The task is to find, among 10 crystals that contain mercury, one with a minimum direct gap of 0.34 eV (within 0.06 eV). Candidates are calculated one by one using SCAN in VASP. The geometries used here had been relaxed with r2SCAN first. The candidates and their known mean atomic mass are as follows.

```
candidate           mean atomic mass (u)
Ga2HgS4 (I-4)                       66.9
MgZn2HgTe4 (P-4m2)                 108.3
In2HgS4 (I-4)                       79.8
ZnCdHgTe3 (Imm2)                   126.9
Mg5HgTe6 (Cm)                       90.6
ZnCdHgSe3 (Imm2)                   102.5
Li2HgSiTe4 (I-42m)                  94.1
HgGeH2O4 (Pmc2_1)                   42.4
Cd4HgTe5 (Imm2)                    128.8
Zn2Cd3HgS6 (Cm)                     71.7
```

For crystals that contain mercury, the mean atomic mass and the minimum direct gap have mostly moved in opposite directions in earlier results. So we pick candidates with that in mind. For Li2HgSiTe4, the first candidate, the calculation gives 1.00 eV. Since the result is too high, we turn to ZnCdHgTe3, which has a higher mean atomic mass (126.9 u). It gives 0.33 eV. Found it after two runs. The search ends.